The aim here is to find the biaxial strain in the (001) plane for which ReO3 (ReO3 type) has a strain normal to the plane of 0.45 %, to within 0.04 %. Calculations were carried out with VASP 6.6.1 at the PBEsol level. Runs are available at -2.4, -1.2, +1.2 and +2.4 % and at no other settings.

We began at +1.2 %, which yields -0.21 %. The current value is too low. As a crystal that is stretched in a plane usually gets thinner across it, the appropriate next setting is -1.2 %, and this yields 0.22 %.

From the last two runs, a linear estimate puts the target at approximately -2.5 %. At -2.4 %, the closest available setting, the value is 0.45 %. With the target of 0.45 % now matched within the tolerance, the search ends after three runs.

The following table gives every run mentioned above, in the sequence in which the runs were carried out.

```
strain (%)  normal strain (%)
1.2                     -0.21
-1.2                     0.22
-2.4                     0.45
```